**Mean nearest-neighbour distance of Nb2VMo3S12 (single layer) as a function of biaxial strain in its plane**

At which biaxial strain in its plane does the mean nearest-neighbour distance of Nb2VMo3S12 (single layer) reach 2.4144 Å, within 0.0020 Å? Calculations with PBE in the unnamed plane-wave code answer this. The available settings are limited to -3, -1.5, 0, +1.5 and +3 %.

Starting at 0 % gives a value of 2.4034 Å. So far the value was too low. The next setting, +1.5 %, lies on the side indicated by the fact that stretching a crystal usually moves its atoms apart. Its result was 2.4145 Å.

The value is close enough to the target, so no further run is needed. The search took two runs. By interpolation, the value of exactly 2.4144 Å corresponds to about +1.49 %.